Among 13 crystals that contain lithium, one with a band gap of 1.6 eV within 0.2 eV is sought. revPBE calculations in Quantum ESPRESSO 7.5 treat one candidate at a time. Before these calculations, all structures had been relaxed with PBEsol.

For every candidate the mean atomic mass is available beforehand:

```
candidate    structure  mean atomic mass (u)
LiNbNCl          P-6m2                 37.33
CaLiSiHO4         P2_1                 17.51
Li2AgP        P6_3/mmc                 38.18
Li2TaNbO6          R-3                 38.37
LiZr4CuSb6       I-42m                 97.16
LiTaNCl          P-6m2                 59.34
Li2InAs         P4/mmm                 50.91
NaLiNb2O6           R3                 31.17
LiNbS3             R3c                 39.21
Li2NbBiO6          R-3                 41.18
Li5NCl2           R-3m                 14.95
NaLiAl2O4         C2/m                 18.49
SrLi2TaNbS7       Cmmm                 49.98
```

The candidates are crystals that contain lithium. Earlier results for crystals that contain lithium indicate that a higher mean atomic mass mostly comes with a smaller band gap, and this guides which candidate is tried.

The search begins with Li2InAs, whose band gap comes out at 0.0 eV.

Below target, so a lower mean atomic mass is needed. NaLiNb2O6, at 31.17 u, gives 3.2 eV.

By linear estimate from the last two results, the target lies near a mean atomic mass of 41.04 u. The closest remaining candidate, Li2NbBiO6 at 41.18 u, gives 1.5 eV.

With this result the crystal meets the target of 1.6 eV, after three runs in all.